## Finding the biaxial strain in the (0001) plane that gives GaAlN2 (R-3m) a chosen minimum direct gap

The aim is to find the biaxial strain in the (0001) plane at which GaAlN2 (R-3m) has a minimum direct gap of 4.27 eV, within 0.04 eV. The runs were made with GLLB-SC in GPAW 26.7.0. Structural relaxation had been done earlier, with PBEsol. Calculations can be run only at the settings -2, -1, 0, +1 and +2 %, so the answer has to be taken from among these values.

The result of the first run, at 0 %, is 4.78 eV. This is too high. With only one run, the direction is not yet known, so a second run is made at +2 %. It gives 4.29 eV. The target, 4.27 eV, is reached within the tolerance, so the search ends.